Target: a density of 8.1 g/cm³, within 0.2 g/cm³, among 11 crystals of space group R-3m. Each candidate is calculated separately with MACE-MPA-0 in MACE 0.3.16. For reference, the mean atomic mass of each candidate, known beforehand:

```
candidate   mean atomic mass (u)
Hf2Al3Rh                      90
Hf5C4N                        95
Hg4SnS5                      108
Zr4Ti2NbN7                    47
Ru2N                          72
NbCu                          78
Ni3PtSi8                      50
Zn2TeSe                       84
PrCuO2                        59
Hf5As4C                      120
ZrSnH4                        36
```

The choice leans on earlier results for crystals of space group R-3m, where a higher mean atomic mass has mostly meant a higher density.

Candidate 1 is Zn2TeSe, with a density of 6.5 g/cm³. That's too low, so next is a crystal with a higher mean atomic mass: Hg4SnS5, at 108 u. It gives 8.0 g/cm³. This result fits, so this crystal is the answer and the search ends.